Using PBEsol+D3(BJ) in SIESTA, runs on LaAlO3 (R-3c) are made at several values of shear strain between [1-100] and [11-20] until the minimum direct gap comes to 3.660 eV, within 0.020 eV. All calculations start from geometries relaxed with HSE06. It should be recorded that runs were possible at 0, +1.2, +2.4 and +3.6 % and at no other settings.

A first calculation was made at 0 %. It gave 3.951 eV.

Because the first run was made at the extreme setting and its result was too high, the search can proceed in one direction only. The run at +2.4 % followed and gave 3.665 eV.

The target is thus met within the tolerance, and the search concludes.